The question is which of 16 crystals that contain tantalum has a maximum zone-centre phonon frequency without LO shift within 20 cm⁻¹ of 246 cm⁻¹. Calculations with SevenNet-0 in SevenNet are made for one candidate after another. The candidates are listed below together with their volume per atom. Each value is taken from earlier calculations.

| candidate | structure | volume per atom (Å³) |
|---|---|---|
| TaNb3W4Mo4 | Cm | 16.7 |
| TaGe | zinc blende | 24.4 |
| Ta2CuIr | I4/mmm | 15.6 |
| Ta3NbS10 | Pmm2 | 22.7 |
| Ca2ScTaO6 | P4/mmm | 13.2 |
| YTaO4 | P-4m2 | 11.6 |
| TaNbSi4 | Pmma | 15.1 |
| Mg4Ta2Se9 | P-3c1 | 23.5 |
| Sr2LaTaO6 | Pmm2 | 17.9 |
| ScTaSn2O6 | P4/mmm | 13.6 |
| SrTaO3 | I4/mcm | 13.5 |
| Ba2TiTaO6 | P4/mmm | 13.7 |
| ScTaPb2O6 | Pmm2 | 14.2 |
| TaNbN | P4/nmm | 13.4 |
| TiTaSiC | R3m | 13.4 |
| Ta2WCN2 | P3m1 | 11.0 |

Among crystals that contain tantalum, a larger volume per atom mostly goes with a lower maximum zone-centre phonon frequency without LO shift, as earlier results show. The search uses this to choose the next candidate. The first candidate is SrTaO3. Its maximum zone-centre phonon frequency without LO shift comes out as 769 cm⁻¹. The result is above the target. The next candidate, Mg4Ta2Se9, has a larger volume per atom of 23.5 Å³ and gives 234 cm⁻¹. The target was 246 cm⁻¹, and this result lies within the tolerance. This crystal is therefore the one that was sought.